## Finding the biaxial strain in the (11-20) plane that gives Si5Ge6C (P3m1) the wanted mean nearest-neighbour distance

The target is a mean nearest-neighbour distance of 2.288 Å for Si5Ge6C (P3m1), within 0.002 Å, and the setting to be found is the biaxial strain in the (11-20) plane. All runs use PBEsol in GPAW 26.7.0. Runs are possible at -2.4, -1.6, -0.8 and 0 % and at no other setting.

At 0 %, the first calculation gives 2.299 Å. So far the result is too high. It is known that stretching a crystal usually moves its atoms apart, and this points to -0.8 % as the next setting. That run gives 2.287 Å. That is within the accepted range of the target, so the search finishes here.